This search covers 15 crystals that contain sulfur. The target is a band gap of 0.62 eV, with a tolerance of 0.10 eV, and I calculate the candidates singly with PBE+D3 in ABINIT. I did not relax the structures in this step. They come from an earlier relaxation with PBE. The candidates are listed below with their known values of mean atomic mass.

```
candidate       structure  mean atomic mass (u)
CeSO         half-Heusler                 62.73
BeS           zinc blende                 20.54
Mg3Cd3Se2S4          P3m1                 58.03
Cd3Hg3Se2S4          P3m1                102.10
Be3Cd3Se2S4          P3m1                 54.20
AlInS3                R3c                 47.60
Ga2CS                P3m1                 45.88
Be4Se3S             P-43m                 38.13
AlGaIn2S6              R3                 51.87
CdHgS2             Pmn2_1                 94.28
Be4SeS3             P-43m                 26.40
HgS              wurtzite                116.33
Zn3Cd3Se2S4          P3m1                 68.30
Be2SeS              P-4m2                 32.26
CaCdHg6S8           P-42m                100.78
```

For crystals that contain sulfur, the band gap is mostly smaller where the mean atomic mass is higher, according to earlier results. This guided my choice. The first candidate is Cd3Hg3Se2S4, with a band gap of 0.00 eV. Since the result is too low, I moved to CdHgS2, whose mean atomic mass is lower at 94.28 u. The result is 0.18 eV. From a linear estimate over the last two runs, the mean atomic mass should be about 75.16 u. The closest remaining candidate is Zn3Cd3Se2S4 at 68.30 u, which gives 0.67 eV. This crystal is the one that matches the target of 0.62 eV, so the search is complete.